## Picking one of the crystals that contain vanadium by its formation energy

Among 13 crystals that contain vanadium, which one has a formation energy close to -1.097 eV/atom? We accept anything within 0.070 eV/atom. Each run is a PET-OMat-S calculation in UPET 0.3.1. The table below lists the mean nearest-neighbour distance for each candidate. These values come from earlier calculations.

```
candidate            mean nearest-neighbour distance (Å)
V3PtSi4 (Pm)                                        2.44
CsVAs2Te7 (C2)                                      2.77
ZrTiVSi3 (Amm2)                                     2.64
HfTi2VN4 (P2/m)                                     2.14
HfVGa4 (Pmmm)                                       2.62
ZrHf2V (Imm2)                                       2.80
VCoSi (Pnma)                                        2.33
V2Co (antifluorite)                                 2.40
Ti2VCr2N5 (Cm)                                      2.01
HfTiVN3 (C2/m)                                      2.10
Hf2V2SiGe (P4mm)                                    2.62
V3B2 (P4/mbm)                                       2.09
NbV (P2_1/m)                                        2.65
```

Earlier results for crystals that contain vanadium show a trend. Those with a larger mean nearest-neighbour distance mostly have a higher formation energy. We use this to guide the choice.

The search begins with V2Co. Its formation energy is 0.350 eV/atom. The result is too high, so the next mean nearest-neighbour distance should be smaller. Ti2VCr2N5 has 2.01 Å. It gives -1.099 eV/atom. That result falls inside the tolerance. The search ends here with this crystal, after two runs.